## Screening crystals of space group Cm for a given estimated Vickers hardness

Using MACE-MPA-0 in MACE 0.3.16, the estimated Vickers hardness is calculated for candidates from a set of 9 crystals of space group Cm, one after another, until one reaches 6.3 GPa within 0.1 GPa. From earlier calculations, the bulk modulus is known for every candidate. The values are shown below.

```
candidate,bulk modulus (GPa)
GaB5Sb5As,99
AlGa2BSb4,56
Al6Sb5As,55
Al2GaAs3,78
In3SbAs2,46
AlGa2In3Sb6,45
In6Sb5As,42
B6Sb5As,118
Ga6Sb5As,49
```

The choice is guided by earlier results for crystals of space group Cm, in which a higher bulk modulus was mostly accompanied by a higher estimated Vickers hardness. For the first candidate, In6Sb5As, the calculated estimated Vickers hardness is 2.6 GPa. This is too low, so the next candidate should have a higher bulk modulus: GaB5Sb5As, with 99 GPa. It gives 6.3 GPa. This is close enough to the target of 6.3 GPa, and the search among the crystals ends here.